# InSe (single layer): biaxial strain in its plane required for a given electron affinity

Problem: at which biaxial strain in its plane does the electron affinity of InSe (single layer) reach 4.32 eV, within 0.01 eV? Calculations with r2SCAN+D4 in VASP 6.6.1 answer this. Only the following settings are available for calculation: -0.5, 0, +0.5 and +1 %.

The search begins at 0 %, where the value is 4.22 eV. Too low, direction unknown. Second run at +0.5 %: 4.28 eV.

A straight line through the last two runs reaches the target at about +0.83 %. The nearest available setting is +1 %, which gives 4.35 eV. No setting meets the tolerance. The target 4.32 eV lies between the results for +0.5 % and +1 %, which are neighbours, but neither result is close enough. The closest is +1 %, with 4.35 eV. A straight line between the two results reaches the target at about +0.79 %.